In this exercise, the biaxial strain in the (001) plane is varied until the density of Mg4ZnO5 (I4/mmm) lies within 0.010 g/cm³ of 4.346 g/cm³. The density is calculated with PBEsol in VASP. Runs can only be set up at the following settings: -1.2, 0, +1.2 and +2.4 %.

Starting at 0 %, the result is 4.276 g/cm³. So far the result is too low, and it is known that stretching a crystal usually lowers its density. The search therefore continues with −1.2 % and obtains 4.341 g/cm³. This result lies within the tolerance, and the search ends here.